## Strain along [100] under uniaxial stress and the transverse strain of ZnCdW2O8 (P2)

At which strain along [100] under uniaxial stress does the transverse strain of ZnCdW2O8 (P2) reach 0.4 %, within 0.1 %? Calculations with PBE in VASP answer this. Only the settings -1.6, -0.8, +0.8 and +1.6 % are available for runs.

A first run at +1.6 % gives −0.5 %. The value so far is too low. It is known that a crystal that is stretched in one direction usually shrinks across it. The next run therefore used +0.8 % and gave −0.3 %. The last two runs define a straight line. It meets the target near −2.00 %. The nearest setting we can use is −1.6 %, which gives 0.5 %. The value falls within the tolerance. The search took three runs in all.

The table below lists all runs in the order they were made.

| strain (%) | transverse strain (%) |
|---|---|
| 1.6 | −0.5 |
| 0.8 | −0.3 |
| −1.6 | 0.5 |